## Selection among crystals that contain indium by mean nearest-neighbour distance

Which of the 12 crystals that contain indium has a mean nearest-neighbour distance of 2.449 Å, to within 0.030 Å? Calculations with MACE-MPA-0+D3(BJ) in MACE 0.3.16 answer this, taking one candidate at a time.

The mean atomic mass of each candidate, known beforehand, is given in the table.

```
candidate       structure  mean atomic mass (u)
Mg2Zn4GaIn3O12         Pm                    42
InCuSe2             P-4m2                    84
In2Te3               P6_1                   122
Al5InAs3P3             P1                    47
GaIn3AsP3             R3m                    73
Al3In3Sb4As2           Cm                    89
Al2Ga5InSb2P6          Pm                    59
Al4InN5              R-3m                    29
ZnIn2S4               R3m                    60
ScGa2InO6           P-3m1                    40
In2SbP              P-4m2                    96
InSbTe2S              R3m                   105
```

In earlier results for crystals that contain indium, the mean nearest-neighbour distance mostly rises with the mean atomic mass: a higher mean atomic mass goes with a larger mean nearest-neighbour distance. The candidates are chosen accordingly.

The first candidate is Al2Ga5InSb2P6, with a mean nearest-neighbour distance of 2.401 Å.

Too low. Next: ZnIn2S4, with a higher mean atomic mass (60 u). Result: 2.441 Å.

The tolerance is met, and this crystal is the one looked for. The search took two runs.